Aim: among 13 crystals with the cubic perovskite structure, find one with a Debye temperature of 466.8 K, within 10.0 K. Candidates are calculated one by one with SevenNet-0 in SevenNet.

Known volume per atom per candidate, taken from previous calculations:

| candidate | volume per atom (Å³) |
|---|---|
| CsCdF3 | 19.063 |
| TaHgO3 | 13.052 |
| YAlO3 | 10.267 |
| CaSnO3 | 13.447 |
| RbMgF3 | 14.085 |
| BaRuO3 | 13.454 |
| CsCdCl3 | 30.478 |
| BaSnO3 | 14.685 |
| TaZnO3 | 12.781 |
| RbMnH3 | 12.691 |
| CsNbSe3 | 28.332 |
| KCdF3 | 17.921 |
| KPdF3 | 16.044 |

The choice of candidate relies on earlier results for crystals with the cubic perovskite structure, in which a larger volume per atom mostly came with a lower Debye temperature.

The first candidate, KPdF3, gives 269.9 K. Being below the target, this result points to a crystal with a smaller volume per atom. YAlO3, whose volume per atom is 10.267 Å³, gives 699.4 K. The last two results, joined by a straight line, place the target near a volume per atom of 13.396 Å³. Of the remaining candidates, CaSnO3 (13.447 Å³) is closest. Result 569.5 K. Straight-line estimate: volume per atom 15.961 Å³. Next: BaSnO3, at 14.685 Å³. Result 464.4 K. That matches the target within tolerance. The search ends with this crystal.